Locating the thickness of a film with (10-11) faces at which CaMg2Sb2 (P-3m1) attains a prescribed electron affinity

This section follows a search for the thickness of a film with (10-11) faces that gives CaMg2Sb2 (P-3m1) an electron affinity of 3.935 eV, within 0.010 eV, the electron affinity being calculated with r2SCAN in the unnamed plane-wave code. The calculations, however, can be carried out only at the settings 7.1, 10.6, 14.2 and 17.7 Å, and the answer must therefore be sought among these values.

Starting at 10.6 Å, one obtains 3.858 eV. As the result is too low and one run is not enough to tell the direction, we try 17.7 Å next, which gives 3.982 eV. Because the target lies between what 10.6 Å and 17.7 Å give, a run at the intermediate setting 14.2 Å follows, with the result 3.935 eV. The result falls within the tolerance of the target, and the search is complete after three runs.